# A search over thickness of a film with (100) faces for a given work function in AlFe2B2 (Cmmm)

At what thickness of a film with (100) faces does the work function of AlFe2B2 (Cmmm) come to 4.923 eV, within 0.008 eV? Calculations with PBEsol in VASP 6.6.1 will settle this. We should keep in mind that runs can only be made at the following settings: 4.3, 5.8, 7.2 and 8.7 Å.

We begin at 5.8 Å and obtain 4.830 eV. The value is below the target. With a single point the direction is not yet known, so a second run follows at 8.7 Å. It gives 4.951 eV. Since the results at 5.8 Å and 8.7 Å bracket the target, the next run is at 7.2 Å, in between. We obtain 4.928 eV. That meets the tolerance, and we can stop after three runs.